At which shear strain between [001] and [010] does the Fermi velocity of TiTaSiGe (Cm) reach 4.37 ×10⁵ m/s, within 0.01 ×10⁵ m/s? We answer this with revPBE calculations in SIESTA 5.4.2. We pick the answer from 0, +1.8, +3.6 and +5.4 %, because those are the only settings we can run.

We start at 0 % and get 4.40 ×10⁵ m/s.

We begin at the edge of the range and get a value that is too high. This leaves one direction open, so we continue with +1.8 % and obtain 4.37 ×10⁵ m/s. That is within the tolerance, so no further runs are needed.